The density of La3Ti2N3O4 (I-4m2) as the pressure is varied

Our question concerns La3Ti2N3O4 (I-4m2): what pressure brings its density to 6.714 g/cm³, give or take 0.020 g/cm³? To find out, we run PBEsol calculations in Quantum ESPRESSO. Keep in mind that runs are available only at 0, 4, 8 and 12 GPa, so the answer has to be one of these values.

As a starting point we take 0 GPa, and the result is 6.577 g/cm³. Our current result is too low, and we know that pressure raises the density. This tells us which side of the range to search, and the next run, with 8 GPa, gives 6.841 g/cm³. If we draw a straight line through the two most recent results, it meets the target near 4.2 GPa. We therefore run at 4 GPa, the closest setting we can use, and get 6.713 g/cm³. This meets the target of 6.714 g/cm³ within the tolerance, and the search is complete.

The following table gathers the runs just described, keeping the order in which they were done.

```
pressure (GPa)  density (g/cm³)
0                         6.577
8                         6.841
4                         6.713
```